### Search among crystals of four elements for a target formation energy

Candidates: 13 crystals of four elements. Target: a formation energy of -0.57 eV/atom, within 0.08 eV/atom. Method r2SCAN, code VASP 6.6.1, one candidate per run. The table lists the mean nearest-neighbour distance of every candidate, taken from earlier calculations.

<table>
<tr><th>candidate</th><th>mean nearest-neighbour distance (Å)</th></tr>
<tr><td>Zr2Mo2SiC3 (P6_3mc)</td><td>2.264</td></tr>
<tr><td>ZnHg2TeSe2 (P-3m1)</td><td>2.826</td></tr>
<tr><td>Al3GaSb2As2 (Amm2)</td><td>2.533</td></tr>
<tr><td>Sc2TiGeO7 (Cm)</td><td>1.836</td></tr>
<tr><td>Na6SbAsO8 (P23)</td><td>1.990</td></tr>
<tr><td>WMoSiC (P3m1)</td><td>2.287</td></tr>
<tr><td>In4SeSO4 (P-6m2)</td><td>2.319</td></tr>
<tr><td>Y2ScInN4 (Cccm)</td><td>2.343</td></tr>
<tr><td>CsLaP2O7 (P4/mmm)</td><td>1.896</td></tr>
<tr><td>Ti3W2MoSi3 (I4mm)</td><td>2.649</td></tr>
<tr><td>Ta2Ru3MoSi3 (Amm2)</td><td>2.494</td></tr>
<tr><td>TaNbAl12Mo2 (Pmmm)</td><td>2.684</td></tr>
<tr><td>TaNb5C3N3 (P31m)</td><td>2.206</td></tr>
</table>

The choice follows a trend seen in earlier results for crystals of four elements: where the mean nearest-neighbour distance is larger, the formation energy is mostly higher.

1. The search starts with Al3GaSb2As2, which gives -0.38 eV/atom.
2. The value is above the target, so Ta2Ru3MoSi3 comes next. Its mean nearest-neighbour distance, 2.494 Å, is smaller, and its result is -0.58 eV/atom.

The target value -0.57 eV/atom is met by this crystal, and the search stops.